Exercise: the biaxial strain in the (100) plane that gives RbAgO (I4/mmm) a chosen volume per atom

At what biaxial strain in the (100) plane is the volume per atom of RbAgO (I4/mmm) equal to 23.781 Å³, within 0.030 Å³? We answer with PBEsol runs in GPAW 26.7.0. The search is restricted to -1.5, -1, -0.5 and 0 %, since no other settings can be run.

Run 1, at 0 %, gives 23.852 Å³.

The value is too high. We know that stretching a crystal usually gives it more volume, so -0.5 % is the setting to try, and it yields 23.703 Å³. The search ends without a match: -0.5 % and 0 % are neighbouring settings whose results bracket 23.781 Å³, yet both miss the tolerance. Closest is 0 % (23.852 Å³). Linear interpolation places 23.781 Å³ at about -0.24 %.